**A target effective hole mass among crystals that contain potassium**

Which of 8 crystals that contain potassium has an effective hole mass of 1.12 mₑ, within 0.06 mₑ? The effective hole mass is calculated with PBE in Quantum ESPRESSO, one candidate at a time.

Earlier calculations supply the minimum direct gap for all candidates, which are listed here.

\begin{tabular}{lrr}
\hline
candidate & structure & minimum direct gap (eV) \\
\hline
KGe2Br5 & I4/mcm & 2.247 \\
KNa2SbI6 & P4/m & 0.483 \\
KTlI2 & P-3m1 & 2.970 \\
KTiCuN2 & P-4m2 & 1.282 \\
KBe2BCl2O3 & R32 & 5.723 \\
KNa2SbCl6 & P4/m & 1.269 \\
KNa2SbBr6 & P4/m & 0.887 \\
K2AgBi & Cmcm & 0.920 \\
\hline
\end{tabular}

Among crystals that contain potassium, a larger minimum direct gap mostly goes with a larger effective hole mass, according to earlier results. The choice of candidate follows this.

The search starts with KBe2BCl2O3, which gives 2.13 mₑ. That is too high, so a crystal with a smaller minimum direct gap comes next: KTlI2, with 2.970 eV. It gives 1.23 mₑ. By a straight line through the last two results, the target lies at a minimum direct gap of roughly 2.634 eV. Next is KGe2Br5 (2.247 eV), with a result of 2.15 mₑ. Contrary to the rule of thumb, KGe2Br5 lands further from the target. Minimum direct gap alone does not decide the outcome, and the search continues. Since the value is too high, KNa2SbI6 follows, with its smaller minimum direct gap of 0.483 eV. The result is 1.11 mₑ. This crystal meets the target within the tolerance, which ends the search.